I search for the biaxial strain in the (0001) plane that gives PtSe2 (CdI2 type) a minimum optical phonon frequency of 164.4 cm⁻¹ (tolerance 0.6 cm⁻¹), calculating with PBE+D3(BJ) in VASP. My calculations are restricted to -2, -1, 0, +1 and +2 %, so the answer has to come from those runs.

Run 1, at 0 %, gives 160.1 cm⁻¹. That is too low, and one run does not tell me which way to move, so I try +2 % next. It gives 153.6 cm⁻¹. The linear estimate from the last two runs is about -1.3 %. Nearest setting available: -1 %. Result: 162.6 cm⁻¹. Taking the last two points as a straight line puts the target at roughly -1.6 %, so I go to -2 %, the nearest setting. It gives 164.7 cm⁻¹. That is inside the tolerance, and I need no further runs.